We seek a crystal with an ionisation energy of 5.19 eV, within 0.10 eV, among 11 films with (001) faces. Each candidate is calculated in turn with MS2, using VASP 6.6.1. All calculations start from structures that had been relaxed with PBEsol.

Previous calculations have determined the band gap of all candidates. The table gives these results.

```
candidate      crystal structure                     film  band gap (eV)
SnF2(001)               P4_12_12                   12.4 Å           3.47
SiO2(001)               P4_12_12                    8.8 Å           3.99
HfTiO4(001)                 P2_1                   10.1 Å           2.94
Ba2PbSe3(001)                  –   9 Å, Ba at the surface           1.38
Na2Li3F5(001)                  –  10 Å, Na at the surface           5.94
Si5Se2O8(001)                  –   9 Å, Se at the surface           2.82
WPbO4(001)                I4_1/a                   11.9 Å           2.99
ZnO(001)               rock salt                    4.3 Å           0.90
MgZnO2(001)                    –  11 Å, Zn at the surface           1.48
RbCl(001)              rock salt                   16.4 Å           5.43
MgTa2O6(001)            P4_2/mnm                   18.4 Å           2.87
```

Earlier work on films with (001) faces links the band gap to the ionisation energy. Where the band gap is larger, the ionisation energy is mostly higher as well. This guides the selection. The search starts with SnF2(001), which gives 5.84 eV. Since the result is too high, a candidate with a smaller band gap is chosen. Si5Se2O8(001) has a band gap of 2.82 eV and gives 6.72 eV. The rule of thumb fails for Si5Se2O8(001), whose result lies further from the target. Other factors besides the band gap must play a role. The search proceeds. Since the result is too high, a candidate with a smaller band gap is chosen. ZnO(001) has a band gap of 0.90 eV and gives 5.26 eV. This crystal is therefore the one sought, and the search ends.